Which of 8 sheets that contain chlorine has an ionisation energy of 6.4 eV, within 0.1 eV? The ionisation energy is calculated with r2SCAN+rVV10 in VASP, one candidate at a time. The crystal structures were relaxed beforehand with rev-vdW-DF2, a different method from the one used for these values.

The band gap of each candidate is known from earlier calculations:

```
candidate,form,band gap (eV)
Ni2BrCl3,single layer,2.0
CrClO,2 layers,1.5
TiCl3,2 layers,0.3
VClO,single layer,0.2
Ag2ReCl6,single layer,1.4
MnCdCl4,2 layers,3.1
CrCl3,2 layers,2.4
GeSnPCl,2 layers,1.2
```

For sheets that contain chlorine, earlier results suggest that band gap and ionisation energy rise together: a larger band gap usually means a higher ionisation energy. This is how the candidates are chosen.

For CrCl3, the first candidate, the result is 7.4 eV. Too high, so a smaller band gap is wanted next. GeSnPCl, with 1.2 eV, gives 5.7 eV. Through the last two results a straight line suggests a band gap near 1.7 eV. CrClO, at 1.5 eV, is the nearest of the remaining candidates and gives 6.4 eV. Since this lies within the tolerance, the search ends with this crystal.